Calculations with PET-OMAD-S in UPET are used to find which of 14 crystals that contain indium has a transverse speed of sound of 2.864 km/s to within 0.070 km/s, treating one candidate at a time. For all candidates, the mean atomic mass is available beforehand, as listed below.

| candidate | mean atomic mass (u) |
|---|---|
| Ga4In2SbAs3P2 (P1) | 76 |
| Ga2In3P5 (I-4m2) | 64 |
| AlIn2Sb2P (I-4m2) | 89 |
| Al3InHg2Se8 (C2) | 88 |
| InAuPd2 (P-3m1) | 131 |
| Al5InP6 (P31m) | 36 |
| Y3InAg2 (P-3m1) | 100 |
| InBSb2 (P3m1) | 92 |
| AlGaIn2N4 (P3m1) | 48 |
| Al2GaIn3N6 (P3m1) | 46 |
| Al2In3P5 (I-4m2) | 55 |
| ScAl2In2N5 (I-4m2) | 40 |
| InPO4 (I4_1/amd) | 35 |
| Ga2In4As3N3 (P3m1) | 72 |

For crystals that contain indium, the transverse speed of sound is mostly lower where the mean atomic mass is higher, according to earlier results. This relation informs the selection.

For ScAl2In2N5, the first candidate, the result is 3.577 km/s. As the value is too high, a candidate with a higher mean atomic mass is selected, namely Ga2In4As3N3, with 72 u. Its result is 2.025 km/s. A linear estimate through the last two points indicates a mean atomic mass of about 55 u for the target. The remaining candidate nearest to this is Al2In3P5, at 55 u, which gives 2.952 km/s. A straight line through the last two results puts the target at a mean atomic mass of about 57 u. Of the remaining candidates, Ga2In3P5 comes closest (64 u), and it gives 2.751 km/s. No remaining candidate has a mean atomic mass in the range indicated by the search, from 55 u to 64 u, and the search is therefore closed. That range follows from the results so far together with the rule applied throughout. Of the crystals computed, Al2In3P5 came closest, with 2.952 km/s.